Which of 10 crystals of three elements has an electronic permittivity of 6.6, within 0.1? To find out, the electronic permittivity is calculated with LDA in VASP, one candidate at a time. All geometries had first been relaxed with r2SCAN, a different method from the one used here. From earlier calculations, the band gap of each candidate is already known:

| candidate | band gap (eV) |
|---|---|
| Mg6Se5S (P-62m) | 2.320 |
| SrMgC4 (Cmmm) | 1.783 |
| ZnCO3 (R-3c) | 3.575 |
| Si2SnO6 (C2) | 3.316 |
| AlIn3O6 (R3) | 1.761 |
| CaSnO3 (R-3) | 3.082 |
| HfSiS4 (I4_1/amd) | 1.561 |
| Hf3SnO8 (Immm) | 2.589 |
| ZnGeO3 (R-3) | 2.486 |
| YCuO2 (R-3m) | 2.665 |

The search is guided by earlier results for crystals of three elements, in which a larger band gap usually came with a lower electronic permittivity.

Calculated first, HfSiS4 yields an electronic permittivity of 8.8. The value is above the target, so the next choice is Mg6Se5S, with a larger band gap of 2.320 eV, and it gives 6.6. The value lies within the tolerance, which makes this crystal the answer to the search.